Searching crystals that contain indium for a target Debye temperature

Which of 11 crystals that contain indium has a Debye temperature of 215 K, within 8 K? We calculate the Debye temperature for one candidate at a time with PBEsol in VASP. Earlier calculations give the mean nearest-neighbour distance for every candidate. These values are collected in the following table.

```
candidate   structure  mean nearest-neighbour distance (Å)
AlInAsP          P3m1                               2.4358
InRu        CsCl type                               2.7612
InAuSb         P4/nmm                               2.8699
In4As3N         P-43m                               2.3859
InBAsP         Pmn2_1                               2.1250
AlInSbAs         P3m1                               2.5612
Al2InAs3        I-4m2                               2.4929
Na2In2Se3S         Cm                               2.7643
In4TeS3            Pm                               2.5739
Al2InBi3         P3m1                               2.7718
GaInCdTe4        P222                               2.6955
```

Earlier results for crystals that contain indium show that those with a larger mean nearest-neighbour distance mostly have a lower Debye temperature. This guides the choice of the next candidate. The search begins with AlInSbAs, which gives 251 K. We need a lower value and therefore a larger mean nearest-neighbour distance. The next candidate, GaInCdTe4 (2.6955 Å), yields 165 K. A straight line through the last two results puts the target at a mean nearest-neighbour distance of about 2.6174 Å. Of those left, In4TeS3 comes nearest (2.5739 Å), and it gives 211 K. The search ends with this crystal, which meets the target after three runs.